# Finding a match for a given defect formation energy in gallium vacancies

This memo tracks a search over 13 gallium vacancies. Target defect formation energy: 1.3 eV, within 0.1 eV. Runs use MACE-MPA-0+D3(BJ) in MACE, one crystal at a time. The candidates and their maximum shift of a host atom, as found in earlier calculations, are as follows.

| candidate | crystal structure | defect | max. shift of a host atom (Å) |
|---|---|---|---|
| AlGaSbAs | R3m | Ga vacancy, +0.8% biaxial strain in the (0001) plane, cell of 27 atoms | 0.358 |
| GaInS2 | R3m | Ga vacancy, cell of 27 atoms | 1.304 |
| Al2Ga3AsP4 | Imm2 | Ga vacancy (next to 2 As and 2 P), cell of 29 atoms | 0.479 |
| AlGaInN3 | P3m1 | Ga vacancy, cell of 23 atoms | 0.145 |
| Ga3AlAs4 | P3m1 | Ga vacancy (site 2 of 3), cell of 31 atoms | 0.281 |
| Ga5As4P | R3m | Ga vacancy (site 4 of 5), cell of 29 atoms | 0.316 |
| Al2GaInN4 | Pmm2 | Ga vacancy, cell of 31 atoms | 0.199 |
| Al3Ga4As7 | C2 | Ga vacancy (site 1 of 2), cell of 27 atoms | 0.307 |
| GaSe | P-6m2 | Ga vacancy (site 1 of 2), cell of 31 atoms | 1.176 |
| Ga2TeSe | – | Ga vacancy (next to 1 Ga and 3 Se), sheet, cell of 63 atoms | 1.367 |
| Ga4TeSe3 | P3m1 | Ga vacancy (site 3 of 4), cell of 31 atoms | 0.782 |
| NbGaSe2S2 | Pm | Ga vacancy, cell of 23 atoms | 0.611 |
| Ga2CuAgSe4 | I-4 | Ga vacancy (site 2 of 2), cell of 31 atoms | 0.256 |

Earlier results on gallium vacancies are used here. In that group, the defect formation energy is mostly lower where the maximum shift of a host atom is larger.

Run 1 is the Ga vacancy in NbGaSe2S2. The defect formation energy comes out at 2.3 eV.

Too high, so we look for a larger maximum shift of a host atom. The Ga vacancy in Ga4TeSe3 has 0.782 Å. It gives 2.2 eV.

The result is above target. We move to a larger maximum shift of a host atom and pick the Ga vacancy in GaSe (1.176 Å). Result: 1.3 eV.

The target was 1.3 eV. This crystal meets it, so the search stops.